For Mg2CdFeO4 (P4/mmm), the pressure is sought that gives a volume per atom of 11.716 Å³ to within 0.050 Å³. Each setting is evaluated with SevenNet-l3i5 in SevenNet. Because the runs were restricted to 0, 2.5, 5, 7.5 and 10 GPa, intermediate settings are not considered here.

The search begins at 0 GPa, where the result is 12.261 Å³. It is known that pressure lowers the volume per atom. With the current value too high, the search therefore continues at 2.5 GPa, where the result is 11.970 Å³. The last two runs, joined by a straight line, point to roughly 4.7 GPa. Since 5 GPa is the nearest setting available, it is calculated next and gives 11.706 Å³. In total three runs were needed, as this result falls within the tolerance.

Listed in the table that follows are all of the runs discussed above, from first to last.

| pressure (GPa) | volume per atom (Å³) |
|---|---|
| 0 | 12.261 |
| 2.5 | 11.970 |
| 5 | 11.706 |